Search over biaxial strain in the (001) plane for a specified volume per atom of Si3GeO8 (Cmmm)

We require the biaxial strain in the (001) plane that brings the volume per atom of Si3GeO8 (Cmmm) to 8.46 Å³ (tolerance 0.03 Å³). Runs were made with LAMMPS 22 Jul 2025 at the rigid-ion Morse level. For this study, calculations are possible at -1.5, 0, +1.5 and +3 % and at no other setting.

We began at +3 %, which gives 8.96 Å³.
The result stands too high, and stretching a crystal usually gives it more volume. On that basis +1.5 % is chosen next and gives 8.78 Å³.
On a linear estimate the target lies at roughly -1.2 %, so the next run was at -1.5 %. It gives 8.46 Å³.
The result is within tolerance of the target of 8.46 Å³, and the search closes here.

For reference, all runs are tabulated below in chronological order.

```
strain (%),volume per atom (Å³)
3,8.96
1.5,8.78
-1.5,8.46
```